## Search over biaxial strain in the (0001) plane for a target volume per atom in TaN (NiAs type)

Goal: find the biaxial strain in the (0001) plane at which TaN (NiAs type) has a volume per atom of 10.6 Å³ within 0.1 Å³, using PET-OMat-S calculations in UPET. Runs are possible only at -4.5, -3, -1.5 and 0 %.

A first calculation at 0 % returns 10.9 Å³.

It is known that stretching a crystal usually gives it more volume. With the current value too high, that points to -3 %, and the run there gives 10.4 Å³.

Drawing a straight line through the last two points puts the target near -1.8 %, so -1.5 % comes next and gives 10.7 Å³.

This falls within the tolerance, so the search for 10.6 Å³ ends with three runs.